Which of 11 crystals that contain arsenic has a longitudinal speed of sound of 4.047 km/s, within 0.100 km/s? The longitudinal speed of sound is calculated for one candidate at a time. The calculations use PET-OMat-S in UPET.

The table lists the mean atomic mass of each candidate. These values are already known.

| candidate | mean atomic mass (u) |
|---|---|
| Al5GaAs3P3 (Pmm2) | 43.5 |
| B2SbAs (P-4m2) | 54.6 |
| GaIn2As2P (P3m1) | 80.0 |
| Al5Ga3As5N3 (Cm) | 47.5 |
| Al2CuAsS2 (I-4m2) | 42.8 |
| Al2AsP (Pmn2_1) | 40.0 |
| Ga3AsPN (P2_1) | 54.8 |
| AlGa2As2P (P3m1) | 57.9 |
| In5As4N (I-4m2) | 88.8 |
| Al3SbAsP (Imm2) | 51.4 |
| AlB2AsP2 (I-4m2) | 30.9 |

Earlier results for crystals that contain arsenic show a trend. Those with a higher mean atomic mass mostly have a lower longitudinal speed of sound. This guides the choice.

Al5GaAs3P3 is calculated first. The result is 6.303 km/s.

Too high. The next candidate needs a higher mean atomic mass. That is GaIn2As2P, at 80.0 u. Its result is 4.291 km/s.

Draw a straight line through the last two results. It reaches the target near a mean atomic mass of 84.4 u. The closest remaining candidate is In5As4N, with 88.8 u. Its result is 4.056 km/s.

The value lies within the tolerance. The crystal we wanted has been found.